This search looks for the strain along [010] under uniaxial stress that gives RbTaO3 (C2/m) a density of 6.228 g/cm³, within 0.004 g/cm³. Each run is a calculation with PBEsol in VASP 6.6.1. Runs were possible at a fixed set of values, namely 0, +1.2, +2.4 and +3.6 %.

The search begins at +1.2 %, which gives 6.283 g/cm³. A known effect guides the next step: stretching a crystal usually lowers its density. The value so far is too high. So the search moves to +3.6 %. That run gives 6.226 g/cm³. That is within the tolerance, so the search ends here. Interpolating between the calculated points gives about +3.52 % for exactly 6.228 g/cm³.